I was looking for one among 9 crystals that contain zinc with a volume per atom of 24.438 Å³, to within 0.600 Å³. Each candidate was calculated in turn in SIESTA using vdW-DF-C09. Each candidate's mean atomic mass was known in advance and is given here.

```json
[
  {"candidate": "ZnO (rock salt)", "mean atomic mass (u)": 40.7},
  {"candidate": "SrZn2P2 (P-3m1)", "mean atomic mass (u)": 56.1},
  {"candidate": "Zn2GeO4 (spinel)", "mean atomic mass (u)": 38.2},
  {"candidate": "ZnNiAu2 (P4/mmm)", "mean atomic mass (u)": 129.5},
  {"candidate": "Zn2SeS (R3m)", "mean atomic mass (u)": 60.4},
  {"candidate": "MgZn5Te3S3 (P31m)", "mean atomic mass (u)": 69.2},
  {"candidate": "ZnAg2GeTe2Se2 (P1)", "mean atomic mass (u)": 95.9},
  {"candidate": "CdZnS2 (P3m1)", "mean atomic mass (u)": 60.5},
  {"candidate": "Zn3CuO4 (Pm-3m)", "mean atomic mass (u)": 40.5}
]
```

Earlier results for crystals that contain zinc showed that those with a higher mean atomic mass mostly had a larger volume per atom, so I used that to guide the choice.

I started with ZnO, which gave 9.617 Å³. Too low, so I moved to a higher mean atomic mass and tried ZnAg2GeTe2Se2, whose mean atomic mass is 95.9 u. The result was 26.592 Å³. The result was above the target, so the next candidate needed a lower mean atomic mass. I chose MgZn5Te3S3 (69.2 u), which gave 24.107 Å³. That was within the tolerance of the target, so this crystal was the one I was looking for.